Question: which of 13 crystals of three elements has a mean nearest-neighbour distance of 2.637 Å, within 0.030 Å? The mean nearest-neighbour distance is calculated for one candidate at a time, with vdW-DF-cx in SIESTA.

Known mean atomic masses of the candidates:

| candidate | structure | mean atomic mass (u) |
|---|---|---|
| NiPdSn8 | C222 | 111.5 |
| SrCaF4 | P4/nmm | 33.9 |
| Ni3Ag3Sn2 | Amm2 | 92.1 |
| W3MoS8 | P-6m2 | 75.3 |
| GaAgO2 | P6_3/mmc | 52.4 |
| ZnWO4 | P2/c | 52.2 |
| ZnCdP4 | F222 | 50.3 |
| Zn2SeS | Cm | 60.4 |
| HfSiC2 | P6_3mc | 57.6 |
| Ag5Au4Sn3 | P3m1 | 140.3 |
| PbZrO3 | Amm2 | 69.3 |
| SbTe3H | R-3 | 101.1 |
| ZrPtSi | half-Heusler | 104.8 |

Guide for the choice: in earlier results for crystals of three elements, mean atomic mass and mean nearest-neighbour distance mostly rise together. Beginning with HfSiC2 gives 1.981 Å. The result lies below the target. The next candidate therefore has a higher mean atomic mass: NiPdSn8, at 111.5 u, which gives 2.738 Å. By a straight-line estimate the target lies at a mean atomic mass of about 104.3 u. Next is ZrPtSi (104.8 u), the closest left: 2.641 Å. It meets the target of 2.637 Å. This is the crystal sought.